Among 12 crystals of three elements, we search for one with a formation energy of -0.55 eV/atom within 0.08 eV/atom, calculating each candidate separately with SevenNet-l3i5+D3(BJ) in SevenNet. The table below lists the volume per atom of every candidate, taken from earlier calculations.

| candidate | volume per atom (Å³) |
|---|---|
| Zn4CdTe5 (R3m) | 29.50 |
| Si5GeN8 (R-3m) | 8.54 |
| TiSiS4 (P-4m2) | 21.91 |
| CaMg4O5 (Immm) | 10.26 |
| Ge2SiN4 (Pm) | 11.77 |
| SrHfS3 (P4mm) | 24.25 |
| Sn3Se4S2 (Cm) | 25.05 |
| ZrGe3O8 (C222) | 11.69 |
| H6SeC8 (P2_1) | 10.81 |
| GaIn5Sb6 (Cm) | 33.96 |
| Al4BiAs3 (P3m1) | 24.85 |
| AgBiCl4 (C2/m) | 27.39 |

Earlier results for crystals of three elements show that those with a larger volume per atom mostly have a higher formation energy. This was used to guide the choice of the next candidate.

The first calculation, for Si5GeN8, gives -0.96 eV/atom.

Since the value is too low, the next candidate is Ge2SiN4, with a larger volume per atom of 11.77 Å³. Its result is -0.52 eV/atom.

This crystal is therefore the one the search was looking for.